This entry seeks a crystal with a volume per atom of 19.047 Å³, within 0.300 Å³, among 13 crystals of space group C2/m. Each candidate is calculated in turn with PBEsol, using VASP 6.6.1.

Each candidate's mean atomic mass, known beforehand, is given in the table below.

```
candidate  mean atomic mass (u)
Li4CdGeO4                 27.68
Mg2N2O7                   17.15
Mg4ZrSiO8                 24.61
Ni3Sn2Bi2                118.78
V2SeS                     53.23
CrCo2CuO4                 37.18
W5Mo                     169.19
ScAl6GaN8                 24.29
Al6WMo                    55.21
Al7Ni                     30.95
Hf5P5O2                   89.94
TiTaV2C4                  47.34
LiVPO5                    21.11
```

The choice is guided by earlier results for crystals of space group C2/m, in which a higher mean atomic mass is mostly accompanied by a larger volume per atom.

For V2SeS, the first candidate, the volume per atom comes out at 14.022 Å³.

The value lies below the target, so Ni3Sn2Bi2, whose mean atomic mass of 118.78 u is higher, is calculated next, giving 18.990 Å³.

The result falls within the tolerance of the target, so this is the crystal being sought.